For YGa2 (P6/mmm), the pressure is sought at which the basal-plane Drude plasma energy equals 5.182 eV to within 0.007 eV. The basal-plane Drude plasma energy is calculated with r2SCAN using the unnamed plane-wave code. Calculations could be carried out only at the following settings: 0, 1, 2 and 4 GPa.

The initial run at 1 GPa returned 5.081 eV. The value falls short of the target, and one run alone does not indicate the direction. A second run at 2 GPa gave 5.116 eV. According to a linear estimate based on the last two runs, the target lies at about 3.9 GPa. The nearest possible setting is 4 GPa, and it gave 5.179 eV. This result falls within the accepted tolerance around the target of 5.182 eV. No further setting was tested.